Out of 16 crystals that contain aluminium, we look for a crystal whose volume per atom comes to 31.6 Å³, allowing 0.9 Å³. Its volume per atom is computed candidate by candidate with PBEsol in Quantum ESPRESSO. We already have the mean atomic mass for all candidates, and it is listed below.

```
candidate      structure  mean atomic mass (u)
AlGaS3                Cm                  38.6
Al3NiPtRu           P4mm                  72.6
TaAlO4              C2/m                  45.3
Nb3Al              Pm-3n                  76.4
AlGaBi2            I-42d                 128.7
BaSrAl8             Cmmm                  44.1
NbAlRu6           P4/mmm                  90.8
AlAuS2             P-3m1                  72.0
AlGaO3            Pmn2_1                  28.9
HfAlTlBi2          P-4m2                 165.6
AlSbAsN             P3m1                  59.4
AlGaIn2Sb2As2         Cm                  90.0
Al5As3P2             R3m                  42.2
GaAl3N4            Pm-3m                  25.8
AlH3                R-3c                   7.5
AlGa3P4            P-4m2                  45.0
```

For crystals that contain aluminium, earlier results suggest that the mean atomic mass and the volume per atom tend to rise together: a higher mean atomic mass mostly comes with a larger volume per atom. This guides the choice of candidates.

Taking AlSbAsN first, we obtain 20.2 Å³.

That result is too low, so a crystal with a higher mean atomic mass comes next: NbAlRu6, whose mean atomic mass is 90.8 u. It gives 13.9 Å³.

NbAlRu6 brings the value further from the target, contrary to the guide. The mean atomic mass is therefore not all that counts, and the search continues. Since the value lies below the target, we turn to a crystal with a higher mean atomic mass, namely HfAlTlBi2 with 165.6 u, and obtain 31.0 Å³.

This crystal is therefore the one the search was looking for.